Calculations with PBE in GPAW 26.7.0 are used to find out at which pressure the density of Ti (P6/mmm) equals 4.684 g/cm³, to within 0.020 g/cm³. No run can be made at settings other than 0, 2, 4 and 8 GPa.

Starting at 0 GPa, the calculation returns 4.648 g/cm³. The current result is too low. Since pressure raises the density, the next setting is chosen on the side that corrects this, which is 2 GPa. It gives 4.728 g/cm³. No available setting meets the tolerance. The neighbouring settings 0 GPa and 2 GPa give results on either side of 4.684 g/cm³, and of the two, 0 GPa comes closest with 4.648 g/cm³. Interpolating linearly between them places the target near 0.9 GPa.